Which of 14 crystals that contain scandium has a band gap of 2.963 eV, give or take 0.100 eV? To answer this, we calculate the band gap of one candidate after another, using LDA in Quantum ESPRESSO. The crystal structures used here had been relaxed beforehand with rev-vdW-DF2.

For each candidate we already know the mean atomic mass, as listed below.

```
candidate	mean atomic mass (u)
ScInAsI (P-6m2)	90
Sc2GeTe2S2 (R3m)	69
Sc2Ge2SeS4 (P3m1)	49
Sc2Ge2Se2S3 (P3m1)	54
Sc2Ge2S5 (P-3m1)	44
Sc2Ge2Se5 (P-3m1)	70
Sc2Ge2Te5 (P-3m1)	97
NaScH2F2 (R3m)	18
ScSbO3 (P4mm)	43
ScInGe2Sb2Te8 (R3m)	112
KScH2F2 (R3m)	21
ScGa2BN4 (P3m1)	31
ScB2N3 (R-3c)	18
ScInH2F2 (R3m)	33
```

The choice of candidates is guided by earlier results for crystals that contain scandium, in which a higher mean atomic mass mostly comes with a smaller band gap.

We begin the search with ScSbO3, obtaining a band gap of 0.607 eV. Too low. A crystal with a lower mean atomic mass should bring us closer, so we try NaScH2F2 with 18 u, which gives 3.026 eV. This crystal is therefore the one we were looking for, and the search ends here.